Target: a volume per atom of 14.038 Å³ for MnCo2Pb (Heusler), within 0.006 Å³. The setting varied is strain along [001] under uniaxial stress, and each run uses r2SCAN in VASP. No settings other than -1.5, -0.75, 0, +0.75 and +1.5 % are available for calculation.

Starting at +0.75 % gives 14.095 Å³.

So far the value is too high. It is known that stretching a crystal usually gives it more volume. Accordingly, 0 % is tried next and gives 14.067 Å³.

The straight line through the two most recent runs meets the target at about −0.78 %. At −0.75 %, the nearest setting, the result is 14.038 Å³.

The result is close enough to the target, and no further runs are needed.